# Effect of share of Sn replaced by Zr on the mean nearest-neighbour distance of Si2GeSn3N8 (Pm)

This section determines the share of Sn replaced by Zr at which Si2GeSn3N8 (Pm) has a mean nearest-neighbour distance of 1.8566 Å, within 0.0007 Å, using MACE-MPA-0 in MACE. Only the following settings are available for the runs: 0, 33.3, 66.7 and 100 %.

With the first setting, 0 %, the value is 1.8506 Å. A value that is too low, from a first run at an extreme setting, leaves settings on one side only. Next in line was 33.3 %, which gave 1.8553 Å. At 100 %, beyond the last setting in the same direction, the result is 1.8626 Å. The results at 33.3 % and 100 % lie on either side of the target. The run at 66.7 % in between yields 1.8587 Å. Neither 33.3 % nor 66.7 % comes within the tolerance, although their results enclose 1.8566 Å and no setting lies between them. Of the two, 33.3 % is closer, with 1.8553 Å. Interpolating linearly gives about 46 % as the point where 1.8566 Å would be reached.

For reference, the complete set of runs is tabulated here in chronological order.

```
share replaced (%)  mean nearest-neighbour distance (Å)
0                                                1.8506
33.3                                             1.8553
100                                              1.8626
66.7                                             1.8587
```